The mean nearest-neighbour distance of SiO2 (rutile) was calculated with CP2K at the PBEsol level for several values of the strain along [001] under uniaxial stress, until a value of 1.784 Å was reached within 0.001 Å. The available settings are restricted to 0, +1, +2 and +3 %.

A first run at 0 % gave 1.775 Å.

The value obtained so far was too low. Since stretching a crystal usually moves its atoms apart, the search moved to +1 %, which gave 1.784 Å. The target of 1.784 Å is thus met within the tolerance, and the search was concluded after two runs.